In this example we ask at which strain along [001] under uniaxial stress the band gap of ZrTi3O8 (P-4m2) reaches 2.12 eV, within 0.01 eV. We answer the question with calculations using PBE in VASP 6.6.1. In the present case, a calculation can be run at -3, -1.5, 0, +1.5 and +3 % only.

A first calculation is made at 0 %. The result is 2.06 eV. The result falls short of the target. With only one point, the right direction is unknown, so a second calculation follows at +3 %. It gives 2.17 eV. Assuming a straight line through the two most recent points, we expect the target at about +1.6 %. The run at +1.5 %, the nearest available setting, gives 2.12 eV. The result meets the target of 2.12 eV within the tolerance, and no further runs are needed.